### Finding the biaxial strain in the (001) plane for a set minimum direct gap in BaZrTiSnO6 (P4mm)

Runs with PBEsol in VASP determine the biaxial strain in the (001) plane at which BaZrTiSnO6 (P4mm) has a minimum direct gap of 1.95 eV, within 0.01 eV. Runs are possible at -2.25, -1.5, -0.75 and 0 % only.

The search begins at −2.25 %, which yields 2.17 eV. The first result, from a setting at the end of the range, lies above the target. The remaining settings all lie on one side, and the search picks −1.5 % from them. This run returns 2.10 eV. A straight line through the last two runs reaches the target at about +0.11 %. The nearest available setting is 0 %, and it gives 1.95 eV. This lies within the tolerance, so the search stops here.